In this example we search for a value of the pressure. At that value, the density of KScZr2O6 (Amm2) should be 4.68 g/cm³, give or take 0.04 g/cm³. We use PBEsol in the unnamed code for every run. Keep in mind that only a few settings are available. They are 0, 4, 8 and 16 GPa.

Let us start with 8 GPa. The result is 4.56 g/cm³. The current value is too low. Here the physics helps, since pressure raises the density. The next setting is therefore 16 GPa. It gives 4.77 g/cm³. No setting hits the target this time. The neighbours 8 GPa and 16 GPa give results on either side of 4.68 g/cm³. Neither is within the tolerance. The nearer one is 16 GPa, at 4.77 g/cm³. If we join the two results with a straight line, it reaches the target at about 12.6 GPa.